# Target shortest interatomic distance within a set of crystals of two elements

Using PBEsol in the unnamed plane-wave code, we calculate the shortest interatomic distance of 12 crystals of two elements one by one until one reaches 2.077 Å within 0.030 Å.

Known mean atomic masses of the candidates:

| candidate | structure | mean atomic mass (u) |
|---|---|---|
| InP | zinc blende | 72.9 |
| Nb2N | P-31m | 66.6 |
| SiO2 | Imma | 20.0 |
| SnSe2 | 2H-MoS2 type | 92.2 |
| CaNi5 | P6/mmm | 55.6 |
| SnS2 | CdI2 type | 60.9 |
| HfGe2 | fluorite | 107.9 |
| TiCo | CsCl type | 53.4 |
| TiBe2 | cubic Laves | 22.0 |
| Mo5Si3 | I4/mcm | 70.5 |
| Bi2Te3 | tetradymite | 160.2 |
| TiRh3 | Cu3Au type | 89.1 |

The choice is guided by earlier results for crystals of two elements: there, a higher mean atomic mass mostly means a larger shortest interatomic distance. Starting with TiRh3, we obtain a shortest interatomic distance of 2.688 Å. Since the value is too high, we pick SiO2, whose mean atomic mass is lower at 20.0 u. The result is 1.605 Å. The last two results, joined by a straight line, point to a mean atomic mass near 50.1 u. Among those left, TiCo at 53.4 u is closest, and it gives 2.547 Å. Linear estimate from the last two results: mean atomic mass about 36.7 u. Nearest remaining: TiBe2, with 22.0 u, giving 2.252 Å. With all four runs done, the search has not reached its target of 2.077 Å. The mean atomic mass sought should fall between 20.0 u and 22.0 u, as the results and the search rule indicate, but the untried candidates all lie outside that range. The closest value, 2.252 Å, belongs to TiBe2.